Among 15 point defects in crystals that contain silicon, the aim is to find a crystal with a substitution energy of 2.48 eV, within 0.20 eV. Each candidate is calculated in turn, using r2SCAN in GPAW 26.7.0. For each candidate, the change in volume per atom is known from previous calculations. The values are as follows.

```
candidate,crystal structure,defect,change in volume (%)
Si3Ge5,P3m1,"Al-doped, cell of 32 atoms",0.35
Si4GeC,P3m1,"Bi-doped, cell of 24 atoms",3.35
Si4Ge,R3m,"Sn-doped, cell of 30 atoms",1.62
Si7Ge,Pm,"P-doped, cell of 32 atoms",-0.87
VSiC2,P3m1,"Bi-doped, cell of 48 atoms",2.55
CoSi,P2_13,"Ge-doped, cell of 32 atoms",0.79
Si5Ge2,Imm2,"As-doped, cell of 28 atoms",-0.30
Cr3Si,Pm-3n,"Sb-doped, cell of 32 atoms",2.38
Si13Ge3,Cm,"Ga-doped, cell of 32 atoms",0.48
SiGe7,Amm2,"C-doped, cell of 32 atoms",-3.81
Si4GeC3,Pmm2,"Ga-doped, cell of 32 atoms",0.34
SiGe9,I-4,"Sn-doped, cell of 40 atoms",1.49
Si3Ge3N8,P31c,"Sb-doped, cell of 28 atoms",2.80
CaPd2Si2,I4/mmm,"As-doped, cell of 25 atoms",0.84
Ru4Si3Ge,R3,"Ga-doped, cell of 32 atoms",-0.12
```

For point defects in crystals that contain silicon, a larger change in volume per atom has mostly been found together with a higher substitution energy in earlier results. The search uses this to decide which candidate to calculate next. Beginning with As-doped Si5Ge2, the workflow obtains a substitution energy of 0.50 eV. Since the result lies below the target, a crystal with a larger change in volume per atom is taken next: Sb-doped Cr3Si, at 2.38 %, which gives 2.56 eV. This crystal satisfies the target within the tolerance, which ends the search after two runs.